The task is to find, among 9 crystals of four elements, one with an effective electron mass within 0.04 mₑ of 0.41 mₑ. Each candidate requires a separate PBEsol calculation in VASP.

Values of band gap for the candidates, from earlier calculations:

```json
[
  {"candidate": "Sr2ZrSnS6 (P-3m1)", "band gap (eV)": 0.54},
  {"candidate": "LiSbSO (R3m)", "band gap (eV)": 1.42},
  {"candidate": "ZrHfSn2O8 (Pmm2)", "band gap (eV)": 2.89},
  {"candidate": "Zn4TeSe2S (I-42m)", "band gap (eV)": 1.29},
  {"candidate": "Li4Sn2S5O (Cm)", "band gap (eV)": 1.75},
  {"candidate": "YGaCu2S4 (I-4)", "band gap (eV)": 1.41},
  {"candidate": "Sc2TiN2O2 (P-6m2)", "band gap (eV)": 0.35},
  {"candidate": "TaInSi2O8 (I-4m2)", "band gap (eV)": 3.65},
  {"candidate": "LiZnPS4 (I-4)", "band gap (eV)": 2.58}
]
```

In earlier results for crystals of four elements, the effective electron mass mostly rises with the band gap: a larger band gap goes with a larger effective electron mass. The candidates are chosen accordingly. The first run, on YGaCu2S4, yields 0.27 mₑ. Too low. Next: Li4Sn2S5O, with a larger band gap (1.75 eV). Result: 0.41 mₑ. The tolerance is met, and this crystal is the one looked for. The search took two runs.